We wish to identify which of 13 point defects in crystals that contain germanium comes within 0.10 eV of a maximum gap near the Fermi level of 0.92 eV. Each candidate is calculated separately in VASP 6.6.1 with r2SCAN.

The table below lists the distance to the site's neighbours of each candidate, as known from earlier calculations.

| candidate | crystal structure | defect | mean distance to neighbours (Å) |
|---|---|---|---|
| Hf2GeSnO6 | – | Zr-doped, sheet, cell of 30 atoms | 2.099 |
| GeAs | – | 8.33% Al, sheet | 2.505 |
| Cd2GeSn2O8 | C2/m | V-doped, cell of 26 atoms | 1.971 |
| HfGe3O8 | Cmmm | 6.25% N | 1.969 |
| Ba2ZnGe2O7 | P-42_1m | Ga-doped, cell of 24 atoms | 1.848 |
| SiGe | zinc blende | Al-doped, cell of 32 atoms | 2.448 |
| SiGe3C4 | Cm | 16.7% Sb | 2.131 |
| Si5Ge9 | R3m | Al-doped, cell of 42 atoms | 2.442 |
| MgGeN2 | R-3m | Sb-doped, cell of 28 atoms | 2.294 |
| Si3Ge3N8 | R-3m | C-doped, cell of 28 atoms | 1.951 |
| CsGeI3 | R3m | 8.33% S | 2.393 |
| SiGe9 | I-4m2 | Al-doped, cell of 30 atoms | 2.456 |
| SiGe3O8 | P2/m | 6.25% Cl | 2.332 |

Within point defects in crystals that contain germanium, earlier results show that the maximum gap near the Fermi level is mostly smaller when the distance to the site's neighbours is larger. This observation guides the choice that follows.

A first calculation is made for SiGe3C4 with 16.7% Sb. The result is 2.39 eV. We are above the target, so we look for a larger distance to the site's neighbours. The choice falls on Al-doped SiGe9, with 2.456 Å, which gives 0.50 eV. If we draw a straight line through the last two results, we expect the target near a distance to the site's neighbours of 2.384 Å. The closest remaining crystal is CsGeI3 with 8.33% S (2.393 Å), which yields 0.93 eV. This crystal therefore meets the target of 0.92 eV, and the search is complete. It took three runs.